Searching crystals that contain silicon for a crystal with a wanted density

Using MACE with MACE-MPA-0, we calculate the density of 11 crystals that contain silicon, one at a time, until one reaches 7.1 g/cm³ within 0.3 g/cm³. Each candidate's mean atomic mass is already available, as shown below.

| candidate | structure | mean atomic mass (u) |
|---|---|---|
| Fe12Pt2SiGe | I4/mmm | 72.56 |
| Zr3MoSi2 | Fmm2 | 70.97 |
| Si3C | P3 | 24.07 |
| Ni3IrSi4 | Pm | 60.08 |
| VPtSi | half-Heusler | 91.37 |
| SiGe3N4O2 | P1 | 33.40 |
| ZrSi6Ge3C4 | R3m | 37.55 |
| ZrSi4Ge5 | R3m | 56.67 |
| Si4Ge3Sn3PbC5 | Pm | 59.60 |
| Si7Sn | R3 | 39.41 |
| Si2GeCO8 | C2 | 22.40 |

Since earlier results for crystals that contain silicon mostly pair a higher mean atomic mass with a higher density, we choose candidates accordingly. We start with Si3C, which gives 2.7 g/cm³. The result is below the target. Next is Ni3IrSi4, with a higher mean atomic mass of 60.08 u, giving 7.8 g/cm³. By a linear estimate the target lies at a mean atomic mass of about 55.14 u. ZrSi4Ge5 (56.67 u) is the nearest candidate left and gives 4.1 g/cm³. The value is too low, and Si4Ge3Sn3PbC5, having a higher mean atomic mass of 59.60 u, is therefore examined. It gives 5.7 g/cm³. After four runs, the search ends without a match. The results so far, together with the rule guiding the search, place the wanted mean atomic mass between 59.60 u and 60.08 u, but none of the untried candidates falls in that range. The closest result was that of Ni3IrSi4, at 7.8 g/cm³.